**Lattice parameter a of TiSnPb2O6 (Pmm2) as a function of pressure**

The question addressed is at which pressure the lattice parameter a of TiSnPb2O6 (Pmm2) comes to 3.985 Å, within 0.003 Å. It is answered with PBEsol calculations in VASP 6.6.1. No settings other than 0, 2, 4, 6 and 8 GPa can be used for runs.

The search is started at 6 GPa, where 3.958 Å is obtained. Because pressure usually shortens the lattice parameters, and the value so far is too low, the search was moved to 4 GPa. A value of 3.971 Å was found. A straight line through the last two runs reaches the target at about 1.8 GPa. The nearest available setting, 2 GPa, gives 3.985 Å. With this, 3.985 Å is reached within the tolerance, and no further setting is tried.

All runs are reported below in the sequence in which they were performed.

```
pressure (GPa),a (Å)
6,3.958
4,3.971
2,3.985
```